Runs with PBE0@PBE in GPAW 26.7.0 were made to find the biaxial strain in its plane at which MoSe2 (single layer) had an ionisation energy of 5.939 eV, within 0.006 eV. The crystal structures had been relaxed with PBEsol before these calculations. Only the settings 0, +1, +2 and +3 % were available for the runs.

A first calculation was made at 0 %. The result was 5.863 eV. The first run sat at one end of the range of settings and fell short of the target. With settings left on one side only, +1 % was chosen next. It gave 5.902 eV. A linear estimate from the last two runs put the target at about +1.9 %, so the next run was made at the nearest available setting, +2 %. It gave 5.943 eV. The tolerance was met at this point, and the search ended.